## A search through crystals of space group P6_3/mmc for a specific degree of spin polarisation near the Fermi level

We have 9 crystals of space group P6_3/mmc and want the one whose degree of spin polarisation near the Fermi level is 70 %, give or take 2 %. Each candidate is calculated separately with PBE in GPAW. Here are the volumes per atom of the candidates, taken from calculations done before:

| candidate | volume per atom (Å³) |
|---|---|
| MnGaPt | 15.1 |
| CsCuCl3 | 28.2 |
| LaCrGe3 | 19.2 |
| Co | 10.9 |
| MnInPt | 17.4 |
| NaFeSn | 19.5 |
| InCoNi | 14.1 |
| Ru2Si | 13.5 |
| MnSi | 17.2 |

For crystals of space group P6_3/mmc, previous results suggest that the volume per atom and the degree of spin polarisation near the Fermi level tend to rise together. So a candidate with a larger volume per atom is likely to have a higher degree of spin polarisation near the Fermi level as well.

For InCoNi, the first one tried, the degree of spin polarisation near the Fermi level is 48 %. The result is below the target, so I moved to a crystal with a larger volume per atom, namely LaCrGe3 (19.2 Å³). That gives 48 %. Too low. A larger volume per atom should help, so NaFeSn is next, with a volume per atom of 19.5 Å³, and it gives 71 %. So this crystal is the one, found after three runs.